## Search over strain along [11-20] under uniaxial stress for a wanted volume per atom of TiCoNiSi6 (P3m1)

Sought: the strain along [11-20] under uniaxial stress at which TiCoNiSi6 (P3m1) has a volume per atom of 14.17 Å³, within 0.01 Å³. Calculations with PET-OMat-S in UPET 0.3.1. Only the settings -1, 0, +1 and +2 % are available for runs.

First run at 0 % gives 14.22 Å³. -1 % comes next, because the value is too high and stretching a crystal usually gives it more volume. It yields 14.17 Å³. The search is complete after two runs, as this result lies within tolerance.